# Searching crystals of three elements for a specified volume per atom

The task is to find which of 14 crystals of three elements has a volume per atom of 24.0 Å³, within 0.7 Å³. The volume per atom is calculated for one candidate at a time with LDA in CP2K.

The following table lists the mean atomic mass, already known, for each candidate.

```
candidate	mean atomic mass (u)
Ga2SeS (P3m1)	62.6
Ga2SbAs3 (P3m1)	81.0
In2PN (P-4m2)	68.7
Sc5InN6 (C2/m)	35.3
Sn3Se4S2 (Cm)	81.8
AlGa5N6 (Pm)	38.3
HgPbS2 (P-4m2)	118.0
NiHS2 (Cmcm)	31.0
Sn2TeSe (R-3m)	111.0
Cd2SeS (I2_12_12_1)	84.0
Cd4Te3Se (Pm)	113.9
Ca5S4O (I4/mmm)	34.5
ZrCoAs (half-Heusler)	75.0
Si7Ge3Sn2 (Cm)	54.3
```

Earlier results show that for crystals of three elements the volume per atom is mostly larger when the mean atomic mass is higher. The choice of candidates follows this trend.

Sc5InN6 is calculated first. Its volume per atom is 11.1 Å³. As the result lies below the target, Cd2SeS is chosen next for its higher mean atomic mass of 84.0 u. It yields 25.9 Å³. Joining the two latest results by a straight line gives a mean atomic mass of roughly 77.7 u for the target. Among those left, ZrCoAs, with 75.0 u, lies nearest. Its result is 15.6 Å³. A straight line through the last two results places the target at a mean atomic mass of about 82.3 u. Of the remaining candidates, Sn3Se4S2 comes closest, at 81.8 u, and gives 23.6 Å³. This lies within the tolerance, which identifies this crystal as the one sought.